Adjusting share of Mo replaced by Ta to reach a chosen density in Mo (bcc)

For Mo (bcc), I searched for the share of Mo replaced by Ta that brings the density to 14.18 g/cm³ ± 0.30 g/cm³. All runs used PET-OMAD-S in UPET 0.3.1. My runs are restricted to a fixed set of settings, namely 0, 25, 50, 75 and 100 %.

I began with a run at 0 %, which gave 10.39 g/cm³.

Because the first result was too low at the extreme setting, only one side of the range is left to search. I took 50 % next and obtained 14.10 g/cm³. The result lies within the tolerance of the target, so no further runs are needed.